## Which of the crystals that contain strontium has the wanted band gap

Calculations with G0W0@HSE06 in VASP are used, one candidate at a time, to find which of 8 crystals that contain strontium reaches a band gap of 5.621 eV, allowing 0.100 eV. The crystal structures used here had been relaxed beforehand with r2SCAN.

What is known beforehand is the mean atomic mass of each candidate, as given below.

| candidate | structure | mean atomic mass (u) |
|---|---|---|
| SrHfO3 | I4/mcm | 62.82 |
| SrTiO3 | I4/mcm | 36.70 |
| Sr2HfTiO6 | I4/m | 49.76 |
| SrO2 | Cmcm | 39.87 |
| SrWO4 | I4_1/a | 55.91 |
| SrTiO3 | R3c | 36.70 |
| SrO | rock salt | 51.81 |
| SrZrN2 | R-3m | 51.71 |

Within crystals that contain strontium, previous results suggest that a higher mean atomic mass usually comes with a larger band gap, so the mean atomic mass serves as a guide. The calculation for SrWO4, the first candidate, yields a band gap of 7.123 eV. That is too high, so a crystal with a lower mean atomic mass is chosen next: Sr2HfTiO6, whose mean atomic mass is 49.76 u. It gives 4.862 eV. A straight line through the last two results puts the target at a mean atomic mass of about 51.82 u. Of the candidates left, SrO comes nearest, at 51.81 u, and gives 5.644 eV. With this the result falls inside the tolerance, which identifies the crystal that was looked for.